We want the share of Al replaced by Zn at which Al4AsP3 (Pm) has a maximum gap near the Fermi level of 2.09 eV, within 0.02 eV. To find it, runs are made with mBJ in VASP 6.6.1. The calculations use structures that had previously been relaxed with r2SCAN. Calculations can be run only at the following settings: 0, 6.25, 12.5 and 25 %.

The first run, at 12.5 %, gives 2.25 eV.

Too high, then. Since one run alone does not indicate the direction, we make a second at 25 % and obtain 2.10 eV. That is close enough to the target to count, and the search ends here.